The target was a net spin moment per atom outside the frozen 4f shells of 0.512 μB, within 0.030 μB, among 8 crystals that contain cobalt. Calculations used PBE+U in VASP 6.6.1, one candidate at a time.

For reference, the candidates' volumes per atom from earlier calculations were as follows.

| candidate | structure | volume per atom (Å³) |
|---|---|---|
| KTbCo2F8 | I422 | 14.7 |
| Sm3GdCo14C6 | P6/mmm | 11.4 |
| Nd8Co4O17 | C2 | 12.9 |
| Sm7Gd2Co6 | R-3 | 23.3 |
| Nd4EuCo10As10 | I4/mmm | 16.9 |
| SrPrCo3O7 | P2_1 | 14.4 |
| NdEuCo17 | R3m | 13.0 |
| Er2CoO4 | Cmce | 12.3 |

For crystals that contain cobalt, earlier results indicated that the net spin moment per atom outside the frozen 4f shells was mostly larger when the volume per atom was larger. Candidates were picked on that basis.

For Nd8Co4O17, the first candidate, the result was 0.345 μB. Below target, so the search moved to a larger volume per atom: KTbCo2F8 (14.7 Å³) gave 0.500 μB. This crystal met the target, so the search stopped here.